## Density of states near the Fermi level of TiH2 (I4/mmm) as a function of pressure

The aim is to find the pressure at which TiH2 (I4/mmm) has a density of states near the Fermi level of 0.296 states/eV per atom, within 0.005 states/eV per atom. The density of states near the Fermi level is calculated with PBEsol in Quantum ESPRESSO 7.5. The available settings are limited to 0, 3, 6, 9 and 12 GPa.

We start at 0 GPa, which gives 0.384 states/eV per atom.

The value from the first run, at the end of the range, is too high. The search therefore continues on the one remaining side with 6 GPa, which yields 0.333 states/eV per atom.

A straight line through the last two runs reaches the target at about 10.4 GPa. The nearest available setting is 9 GPa, which gives 0.312 states/eV per atom.

A linear estimate from the last two runs places the target near 11.3 GPa. The closest setting that can be run is 12 GPa, and it gives 0.293 states/eV per atom.

The result lies within the tolerance, so the search stops here.